RuPSe (P2_1/c): which share of P replaced by Te gives a lattice parameter b of 6.01 Å, to within 0.01 Å? Calculations with r2SCAN+D3(BJ)-ATM in the unnamed code should answer this. Calculations are limited to the settings 0, 8.33, 12.5 and 25 %.

Began at 8.33 % and got 5.96 Å.

That is below the target. With only one point the direction is unclear, so a second run at 0 %, giving 5.93 Å.

The last two runs, joined by a straight line, meet the target at roughly 22.2 %. Using 25 %, the nearest available, gives 6.02 Å.

That meets the target of 6.01 Å within tolerance. No further runs needed.